The aim is to find the pressure that brings the minimum direct gap of SrLa2SnO6 (P2_1/c) to 1.553 eV, within a tolerance of 0.006 eV. The calculations are carried out with PBEsol in SIESTA 5.4.2. The accessible settings are limited to 0, 1.5, 3 and 6 GPa, and the answer is therefore confined to these values.

Starting at 0 GPa, the calculation yielded 1.496 eV. Because the first run was made at the extreme setting and its result was too low, the search can proceed in one direction only. The run at 1.5 GPa followed and gave 1.523 eV. According to a linear estimate based on the last two runs, the target lies at about 3.2 GPa. The nearest possible setting is 3 GPa, and it gave 1.554 eV. The target is thus met within the tolerance, and the search concludes.